### Picking a crystal by its density among crystals of four elements

Here's the question. We have 11 crystals of four elements. Which one has a density of 4.8 g/cm³, within 0.1 g/cm³? We calculate the density with PET-OMat-S+D3(BJ) in UPET, one candidate at a time. What we know going in is the mean atomic mass of every candidate:

| candidate | structure | mean atomic mass (u) |
|---|---|---|
| BiSbS2Br2 | Pmn2_1 | 92.4 |
| ZrHfSi2O8 | I-4m2 | 37.8 |
| ScGaIn2N4 | R3m | 50.0 |
| Al2GaSe2S | Cm | 52.3 |
| Zn6P3Br2Cl | P31m | 56.7 |
| BiSbTeSe2 | R3m | 123.3 |
| AlGaCdSe4 | I-4 | 75.0 |
| Al3AsPN | P3m1 | 33.5 |
| BiPTe2Se | R3m | 114.8 |
| CaZrAl2O6 | P4/mmm | 28.1 |
| WMoSe2S2 | P3m1 | 83.6 |

In crystals of four elements, earlier results link the two. A higher mean atomic mass mostly means a higher density. We let that steer the choice.

1. Start with BiSbTeSe2. It comes out at 7.0 g/cm³.
2. That's above the target. We go for a lower mean atomic mass: WMoSe2S2, with 83.6 u. Result: 7.5 g/cm³.
3. The rule of thumb didn't hold for WMoSe2S2. Its result is further from the target. The mean atomic mass alone doesn't decide it. We carry on. With the value too high, CaZrAl2O6 comes next for its lower mean atomic mass of 28.1 u, and it gives 4.8 g/cm³.

That is within the tolerance of the target. So we have found it, after three runs.